Finding the strain along [0001] under uniaxial stress that gives Cd (hcp) a desired phonon-limited resistivity at 300 K

The question here is at which strain along [0001] under uniaxial stress the phonon-limited resistivity at 300 K of Cd (hcp) reaches 14.05 μΩ cm, within 0.30 μΩ cm. Calculations with r2SCAN in the unnamed code are used to answer it. Calculations are available only at the following settings: -0.8, 0, +0.8 and +1.6 %.

A first calculation at −0.8 % yields 12.42 μΩ cm. The opening run was placed at the edge of the range of settings. Its result fell short of the target, which leaves only the settings on one side to explore. Moving to 0 % gives 14.09 μΩ cm. This is within the tolerance, so the search ends here after two runs. If exactly 14.05 μΩ cm is wanted, interpolation between the runs suggests about −0.019 %.